## Locating the pressure at which ScInAsCl (R3m) attains a prescribed band gap

The question here is at which pressure the band gap of ScInAsCl (R3m) reaches 0.81 eV, within 0.02 eV, and calculations with LDA in Elk are used to answer it. All structures had first been relaxed with rev-vdW-DF2, and the present calculations were carried out on these relaxed structures. Only the settings 0, 2, 4 and 8 GPa are open to calculation, which means that the value in question has to be located within this fixed set.

At 0 GPa, the starting point, the result is 1.26 eV.

The search began at an end of the available settings, where the result proved too high. With every remaining option on the opposite side, the natural next step was 4 GPa, and it produced 1.03 eV.

Taking the last two results as lying on a straight line gives an estimate of about 7.8 GPa for the target. The closest setting available is 8 GPa, where the calculation gives 0.82 eV.

The result falls within the tolerance of the target, and the search is complete after three runs.

Taken together, the runs form the sequence set out in the following table.

| pressure (GPa) | band gap (eV) |
|---|---|
| 0 | 1.26 |
| 4 | 1.03 |
| 8 | 0.82 |